Calculations with PBEsol in Quantum ESPRESSO 7.5 show at which strain along [1-100] under uniaxial stress the transverse speed of sound of B2PN (P3m1) comes to 7.732 km/s, within 0.010 km/s. We can compute results at 0, +0.8, +1.6 and +2.4 %, and at no other setting.

At 0 %, the first run yields 7.781 km/s. The search started from an extreme setting. That run gave a value that was too high. All remaining settings therefore lie on one side. The next choice was +0.8 %, which gave 7.727 km/s. This is within the tolerance, and the search ends.